To find the biaxial strain in the (001) plane at which ZrTi2V2N5 (Immm) has a volume per atom of 9.760 Å³ within 0.010 Å³, runs at several settings are calculated with PBE in VASP 6.6.1. Calculations are available only at -0.5, 0, +0.5 and +1 %.

The search begins at 0 %, which gives 9.820 Å³. The value found up to this point is too high. Stretching a crystal usually gives it more volume, so the search moves to −0.5 %, where the result is 9.756 Å³. The target is reached within the tolerance, and the search finishes here. Between the runs, a value of exactly 9.760 Å³ would lie at roughly −0.469 %.